**A target volume per atom among crystals of space group R-3m**

Among 10 crystals of space group R-3m, we search for one with a volume per atom of 8.707 Å³ within 0.900 Å³, calculating each candidate separately with PBEsol in Quantum ESPRESSO.

The following table gives the known mean atomic mass of each candidate.

```
candidate,mean atomic mass (u)
ZnGeSe2,73.99
Al4NiPtRu2,70.48
Sc5Al3N8,26.11
Co3Rh,69.93
K2PbBi3,152.06
Cd,112.41
Ba2N,96.22
Ti2TaB6,37.95
NiAgPt2,139.18
Cu3Ag2,81.28
```

Among crystals of space group R-3m, a higher mean atomic mass has mostly come with a larger volume per atom in earlier results. The search used this to decide which candidate to try.

The first candidate is Cd, and its volume per atom comes out as 21.172 Å³. The result is above the target, so we choose a crystal with a lower mean atomic mass, namely Co3Rh (69.93 u). It gives 11.471 Å³. This is too high, so a crystal with a lower mean atomic mass is next: Ti2TaB6, whose mean atomic mass is 37.95 u. It gives 8.596 Å³. This is within the tolerance, and the search ended after three runs with this crystal.